Using rev-vdW-DF2 in Quantum ESPRESSO, the density of states near the Fermi level is calculated candidate by candidate until one of the 12 crystals of space group P3m1 comes within 0.010 states/eV per atom of 0.284 states/eV per atom. The table below lists the mean nearest-neighbour distance of each candidate, taken from earlier calculations.

| candidate | mean nearest-neighbour distance (Å) |
|---|---|
| Cu2SnPbS5 | 2.5316 |
| Cu2SnPbSe5 | 2.6427 |
| TaMoTeSe3 | 2.6030 |
| Ge2Sn2Pb3C3 | 2.3919 |
| Ge3Sn2C3 | 2.0584 |
| TiWSeS3 | 2.4430 |
| TaPtTe2Se2 | 2.6421 |
| Cu2SnPbTe5 | 2.8234 |
| MoSbS3 | 2.4967 |
| GaGe2BiS5 | 2.6254 |
| PdTeSe | 2.6321 |
| Al2CuGeSe5 | 2.5612 |

The choice of candidates follows a pattern seen in earlier results for crystals of space group P3m1: a larger mean nearest-neighbour distance mostly comes with a higher density of states near the Fermi level. Starting with Ge2Sn2Pb3C3, the calculation gives 0.230 states/eV per atom. With the result too low, TiWSeS3 follows, having a larger mean nearest-neighbour distance of 2.4430 Å. It gives 0.281 states/eV per atom. This is the crystal that was looked for, so the search ends here.